Which of 8 crystals that contain chromium has a volume per atom of 12.35 Å³, within 0.07 Å³? Calculations with PET-OMat-S in UPET 0.3.1 answer this, one candidate at a time. The candidates are listed below together with their mean atomic mass, which is known already.

\begin{tabular}{lrr}
\hline
candidate & structure & mean atomic mass (u) \\
\hline
Zr4NbCrN6 & P-3m1 & 49.5 \\
VCr3Si4 & R3 & 39.9 \\
VCrO3 & R32 & 30.2 \\
NbCrMo2C2 & P3m1 & 60.1 \\
TiCrN & Cmmm & 38.0 \\
Cr6InSi & Pm-3 & 56.9 \\
TiCrMo2B4 & Amm2 & 41.9 \\
Nb4CrN5 & C2/m & 49.4 \\
\hline
\end{tabular}

The candidates are chosen with a rule drawn from earlier results for crystals that contain chromium, in which those with a higher mean atomic mass have mostly shown a larger volume per atom.

We begin with TiCrN, for which the calculation gives 11.09 Å³. To raise the result, a crystal with a higher mean atomic mass is chosen, namely Zr4NbCrN6 at 49.5 u, and it yields 11.33 Å³. The value is below the target, and the next candidate is therefore NbCrMo2C2, whose mean atomic mass of 60.1 u is higher. Its result is 12.34 Å³. This meets the target 12.35 Å³ within the tolerance, and the search among the crystals concludes after three runs.